The aim was to find which of 12 crystals of three elements had a band gap of 3.6 eV, within 0.1 eV. The band gap was calculated for one candidate at a time with PBEsol+D3(BJ) in GPAW. The structures used here had first been relaxed with PBEsol.

The following table lists the mean atomic mass of each candidate, which was known before any calculation.

| candidate | structure | mean atomic mass (u) |
|---|---|---|
| InCuSe2 | I-42d | 84 |
| CsPbCl3 | cubic perovskite | 89 |
| NaLiO | Pnma | 15 |
| Cd3SeS2 | I-4m2 | 80 |
| AuBiSe2 | P3m1 | 141 |
| GaInN2 | R-3m | 53 |
| AlHO2 | Pnma | 15 |
| Cs3As2Cl9 | P-3m1 | 62 |
| Ga4SeS3 | Pm | 57 |
| In2AuSb2 | Aea2 | 134 |
| Mg4TeSe3 | Cm | 58 |
| Ga3Sb2P | P3m1 | 81 |

In earlier results for crystals of three elements, those with a higher mean atomic mass mostly had a smaller band gap, and this trend guided the search. First, In2AuSb2 was calculated, giving 0.0 eV. This was too low, so a crystal with a lower mean atomic mass came next: Ga4SeS3, with a mean atomic mass of 57 u. It gave 1.7 eV. To raise the value, a lower mean atomic mass was needed. NaLiO, with a mean atomic mass of 15 u, came next and gave 3.6 eV. This was the crystal that had been looked for, and the search ended after three runs.